### Finding a wanted formation energy within crystals of space group Cm that contain nitrogen

This search looked for a formation energy of −0.60 eV/atom, within 0.04 eV/atom, among 12 crystals of space group Cm that contain nitrogen. The formation energy was computed candidate by candidate with rVV10 in VASP.

Each candidate's mean atomic mass was available in advance and is tabulated here.

```
candidate  mean atomic mass (u)
AlBN2                        16
AlB2SbN2                     33
Al2B4SbN5                    24
Al2B4AsN5                    20
InBSbN                       65
AlInSbN                      69
AlGa2BN4                     29
AsPN2F4                      26
Al2B4PN5                     17
AlB2AsN2                     25
AlB2PN2                      18
GaInSbN                      80
```

The search drew on earlier results for crystals of space group Cm that contain nitrogen, in which a higher mean atomic mass mostly coincided with a higher formation energy.

The search began with AlGa2BN4, which gave −0.40 eV/atom. Above target, so the search moved to a lower mean atomic mass: AlB2PN2 (18 u) gave −0.59 eV/atom. With this result inside the tolerance, the crystal was identified and no further candidates were examined. The search used two runs.